The question is at which strain along [1-100] under uniaxial stress the uniaxial stress of SiGe (wurtzite) reaches -1.5 GPa, within 0.3 GPa. This is answered by calculations with PW91 in VASP 6.6.1. Apart from -2, -1, +1 and +2 %, no settings are accessible to the runs.

Starting at -2 %, the result is -3.0 GPa.

The value so far is too low. Since more stretching needs more tensile stress, the next run uses +1 %, which gives 1.4 GPa.

A straight line through the last two runs reaches the target at about -1.0 %. The nearest available setting is -1 %, which gives -1.5 GPa.

With this, the tolerance is satisfied and the search was stopped.

All runs described above are listed below in the order in which they were carried out.

| strain (%) | uniaxial stress (GPa) |
|---|---|
| -2 | -3.0 |
| 1 | 1.4 |
| -1 | -1.5 |